Using the unnamed code with LDA, we search for the biaxial strain in the plane normal to [001] that brings the volume per atom of Cu (fcc) to 10.86 Å³ within 0.01 Å³. Calculations are available only at -3, -2.5, -2, -1.5, -1, -0.5, 0, +0.5, +1, +1.5, +2, +2.5 and +3 %.

A first calculation at 0 % yields 10.89 Å³. With the value too high, the next step follows from physics: stretching a crystal usually gives it more volume. Hence -3 %, giving 10.67 Å³.

A linear estimate from the last two runs points to about -0.41 %. We run the nearest setting, -0.5 %, and obtain 10.86 Å³. This satisfies the tolerance, and the search is complete after three runs.